For InAs (zinc blende), the volume per atom depends on share of As replaced by N. The aim is a value of 22.83 Å³, within 0.70 Å³. The calculations are done with SevenNet-l3i5 in SevenNet 0.13.0. The settings at which a calculation may be performed are restricted to 0, 25, 50, 75 and 100 %.

The search begins at 50 %. There the value is 21.54 Å³. This is too low. One run does not show which way to go. So the second run is at 75 %. It gives 18.73 Å³. Wrong direction. The next setting is 25 %, on the opposite side. Its result is 25.07 Å³. The available settings cannot reach 22.83 Å³. The target lies between the results of the neighbours 25 % and 50 %. Each result is outside the tolerance. The nearer one belongs to 50 %: 21.54 Å³. On a straight line, the target would be reached at about 41 %.